Which of 11 crystals that contain zinc has a minimum optical phonon frequency of 111 cm⁻¹, within 4 cm⁻¹? The minimum optical phonon frequency is calculated for one candidate at a time, with PBEsol in the unnamed plane-wave code. Below, the bulk modulus of each candidate is given as found in earlier calculations.

```
candidate      structure  bulk modulus (GPa)
ZnCu2GeSe4           I-4               69.77
ZnFe3         Cu3Au type              140.13
Mg2ZnCdO4         P4/mmm              158.65
HfZnCu2S4          I-42m               85.14
ZnGa2O4           spinel              187.06
Zn2BeSe2S           P3m1               72.17
Mg3Zn3Se2S4         P3m1               62.49
ZnGaCuIr           I-4m2              188.44
Zn3HgSeS3            R3m               70.20
CaZnO2              R-3m              144.40
Zn2Hg2TeSe2S        P3m1               54.03
```

For crystals that contain zinc, earlier results suggest that the bulk modulus and the minimum optical phonon frequency tend to rise together. Candidates with a higher bulk modulus are therefore expected to have a higher minimum optical phonon frequency. Calculating ZnGa2O4 first gives a minimum optical phonon frequency of 127 cm⁻¹. This is too high, so a crystal with a lower bulk modulus is tried next: Mg2ZnCdO4, whose bulk modulus is 158.65 GPa. It gives 110 cm⁻¹. With this result, the search has found its crystal after two runs.